Calculations with PBE in VASP were used to locate the pressure at which the volume per atom of ZnFeCoSi (F-43m) came to 11.53 Å³, within 0.04 Å³. Only the settings 0, 3, 6 and 9 GPa were available for the calculations.

We started at 0 GPa and obtained 12.05 Å³. The next step followed from the fact that pressure lowers the volume per atom. Given that the value so far was too high, 3 GPa was evaluated and produced 11.81 Å³. A linear estimate based on the last two runs gave about 6.5 GPa, and the next calculation was made at the nearest setting, 6 GPa. It gave 11.60 Å³. Since the last change was in the correct direction but too small, we continued to 9 GPa and obtained 11.41 Å³. The results for 6 GPa and 9 GPa, adjacent among the available settings, enclosed the target of 11.53 Å³, but both missed the tolerance. With 11.60 Å³, 6 GPa was the closer of the two. A linear estimate between them located the target near 7.1 GPa.

The following table records every run described above, in chronological order.

| pressure (GPa) | volume per atom (Å³) |
|---|---|
| 0 | 12.05 |
| 3 | 11.81 |
| 6 | 11.60 |
| 9 | 11.41 |